Adjusting the biaxial strain in the (100) plane to set the volume per atom of Ga3SbAs2 (Imm2)

For Ga3SbAs2 (Imm2), the aim was to find the biaxial strain in the (100) plane at which the volume per atom came to 24.164 Å³, to within 0.050 Å³. This was done by calculations with PBEsol, using VASP. No settings other than -3, -2, -1 and 0 % could be used for the runs.

Starting at -3 %, the calculation gave 23.526 Å³. So far the result had been too low. It is known that stretching a crystal usually gives it more volume. The search therefore moved to -1 %, and this gave 24.176 Å³. With 24.176 Å³ at -1 %, the target was met, and no further runs were needed. The search had taken two runs.